Setting share of Au replaced by Mg for a target lattice parameter a in AgAu2Pd (P2/m)

This entry seeks the share of Au replaced by Mg at which AgAu2Pd (P2/m) has a lattice parameter a of 4.939 Å. A deviation of 0.002 Å is accepted. The runs use EAM in LAMMPS. Runs are available only at the following settings: 0, 6.25, 12.5 and 25 %.

The first run, at 25 %, gives 4.978 Å. The opening run used the extreme setting at one end. Its value lay above the target. The remaining candidates all lie on one side of it. Of these, 6.25 % comes next. It yields 4.947 Å. The last two runs define a straight line. It meets the target at about 1.4 %. At 0 %, the nearest setting, the value is 4.938 Å. The result matches the target of 4.939 Å within the tolerance. The search stops after three runs.